At which thickness of a film with (11-20) faces does the density of states near the Fermi level of ZrHfCN (P3m1) come to 0.598 states/eV per atom, within 0.007 states/eV per atom? This was determined from PBE calculations in GPAW. It should be kept in mind that calculations are possible at 4.8, 6.4, 8 and 9.6 Å and at no other settings.

The initial run was done at 6.4 Å and yields 0.523 states/eV per atom. The value is below the target. Since a single run does not show which way to go, a second one was made at 4.8 Å, giving 0.596 states/eV per atom. The target of 0.598 states/eV per atom is thus met within tolerance, and the search stops here.